### Search among crystals of the Cu3Au type for a set entropy at 298 K

Search among 13 crystals of the Cu3Au type for an entropy at 298 K of 47.73 J/(K·mol of atoms), tolerance 0.80 J/(K·mol of atoms). Method: PET-OMAD-S in UPET, one candidate per run. The candidates and their volume per atom, as found in earlier calculations, are as follows.

```
candidate  volume per atom (Å³)
Cu3Ir                    12.072
CdAu3                    17.454
Li3Ag                    16.355
VIr3                     13.649
NiW3                     14.415
LaIn3                    25.977
PtIr3                    14.252
Al3Rh                    14.227
LiAu3                    15.776
CuPt3                    14.153
AgPt3                    15.252
NaPb3                    28.587
AuPt3                    15.463
```

For crystals of the Cu3Au type, earlier results show a trend: those with a larger volume per atom mostly have a higher entropy at 298 K. The search uses this.

We start with PtIr3. Result: 35.52 J/(K·mol of atoms). The result is below target. We move to a larger volume per atom and pick LaIn3 (25.977 Å³). Result: 47.99 J/(K·mol of atoms). This crystal fits the target 47.73 J/(K·mol of atoms). The search ends here, after two runs.